Setting strain along [100] under uniaxial stress to obtain a target effective electron mass for OsSb2 (Pnnm)

This search looked for the strain along [100] under uniaxial stress that brought the effective electron mass of OsSb2 (Pnnm) to 0.614 mₑ, with a tolerance of 0.007 mₑ, using r2SCAN in VASP 6.6.1. Runs were possible only at the following settings: -2, -1, 0, +1 and +2 %.

At 0 %, the first run gave 0.668 mₑ. The value was above the target. Since one run gave no direction, a second run followed at −1 %, giving 0.704 mₑ. The last step had gone the wrong way, so the next run was made at +1 %, on the other side. It gave 0.637 mₑ. A linear estimate from the last two runs put the target at about +1.7 %, so the next run was made at the nearest available setting, +2 %. It gave 0.610 mₑ. This met the tolerance, and no further runs were needed. In total, four runs were made.

The complete set of runs, in the order they were submitted, is given in the table that follows.

| strain (%) | electron mass (mₑ) |
|---|---|
| 0 | 0.668 |
| −1 | 0.704 |
| 1 | 0.637 |
| 2 | 0.610 |